### Setting the maximum zone-centre phonon frequency without LO shift of InTe (rock salt) by pressure

Target: a maximum zone-centre phonon frequency without LO shift of 99.92 cm⁻¹ for InTe (rock salt), to within 0.60 cm⁻¹, by varying the pressure. Calculations were done with PBEsol in CP2K 2026.2. Calculations can only be run at the following settings: 0, 0.5, 1 and 2 GPa.

At 0 GPa the result is 88.64 cm⁻¹.

Starting from an extreme setting gave a value below the target. That leaves only the settings on one side, and 0.5 GPa comes next, at 91.64 cm⁻¹.

Linearly, the target should lie near 1.88 GPa. The closest setting available is 2 GPa, and it gives 99.85 cm⁻¹.

Close enough to 99.92 cm⁻¹, so the search is complete.